Calculations with r2SCAN, performed in VASP 6.6.1, are used to locate the pressure at which Y2PTe2S (P-3m1) has a density of 5.72 g/cm³, within 0.03 g/cm³. Calculations are available only at the following settings: 0, 2, 4 and 8 GPa.

The first run, at 0 GPa, gives 5.56 g/cm³. It is well established that pressure raises the density. As the current result was too low, the setting 2 GPa was the sensible next choice, and it returned 5.72 g/cm³. That is close enough to the target of 5.72 g/cm³, so the search stops after two runs.